### Screening crystals of space group I-4m2 that contain phosphorus for a chosen minimum direct gap

Which of 9 crystals of space group I-4m2 that contain phosphorus has a minimum direct gap of 2.15 eV, within 0.05 eV? The search answers this by calculating one candidate at a time with GLLB-SC in GPAW. These calculations start from structures relaxed with PBEsol. The candidates and their known mean atomic mass are listed below.

| candidate | mean atomic mass (u) |
|---|---|
| Ga2InP3 | 58 |
| GaIn2P3 | 65 |
| AlGa2P3 | 43 |
| Al2GaP3 | 36 |
| Ga3AsP2 | 58 |
| Al3SbP2 | 44 |
| BaLiGaP2 | 55 |
| B3PN2 | 15 |
| Ga2InSbP2 | 73 |

For crystals of space group I-4m2 that contain phosphorus, earlier results link mean atomic mass and minimum direct gap. A higher value of one mostly comes with a lower value of the other. The choice of candidates follows this.

1. AlGa2P3 is calculated first. It gives 2.84 eV.
2. This result is too high. A crystal with a higher mean atomic mass is therefore next. This is Ga2InP3, with a mean atomic mass of 58 u. It gives 2.18 eV.

The target of 2.15 eV is reached within the tolerance. This crystal is the answer, found after two runs.